The aim is to identify, among 13 crystals of four elements, one whose minimum optical phonon frequency equals 138 cm⁻¹ within 5 cm⁻¹. Each candidate is calculated separately in UPET 0.3.1 using PET-OMAD-S. The table below shows the bulk modulus of each candidate, as obtained in earlier calculations.

```
candidate,bulk modulus (GPa)
K4ZnAsP (R3m),17
TiNbMoSi6 (P2),164
Ga3B2Sb2P3 (R3m),83
BeCd2TeSe2 (P3m1),53
Ti2TaMoSi4 (Pmm2),164
TaNbCu6S8 (P-42m),42
ScNbCS (R3m),158
AlB5Sb3N3 (Pm),76
CdPb2TeSe2 (Immm),51
Al2GaIn2Sb5 (Cm),46
Zn4CdSeS4 (R3m),68
AlAgPtRu (F-43m),199
HfTaV2N4 (P3m1),294
```

The search is guided by earlier results for crystals of four elements: in these, a higher bulk modulus is mostly accompanied by a higher minimum optical phonon frequency.

The initial calculation, for Ti2TaMoSi4, returns 119 cm⁻¹.

Too low. The search turns to AlAgPtRu, whose bulk modulus of 199 GPa is higher, and finds 140 cm⁻¹.

The deviation from the target is within the tolerance, which identifies this crystal as the one sought.